### Tuning the density of WSnO5 (I4mm) by pressure

This section reports on a search for the pressure at which WSnO5 (I4mm) attains a density of 5.115 g/cm³, with a tolerance of 0.010 g/cm³. All runs use PBEsol in Quantum ESPRESSO. The runs are restricted to 0, 1.5, 3 and 6 GPa, and no other settings are available.

The initial run was made at 0 GPa and produced 4.857 g/cm³. The value obtained so far is too low. Since pressure raises the density, the next run was made at 3 GPa, which gives 4.987 g/cm³.

On a straight-line estimate through the last two results, the target lies at about 6.0 GPa. The next run was therefore made at 6 GPa, the nearest possible setting, and gave 5.121 g/cm³. This value agrees with the target of 5.115 g/cm³ within the tolerance, and the search ends here.

For reference, all runs reported so far are summarised in the table below, in order of execution.

| pressure (GPa) | density (g/cm³) |
|---|---|
| 0 | 4.857 |
| 3 | 4.987 |
| 6 | 5.121 |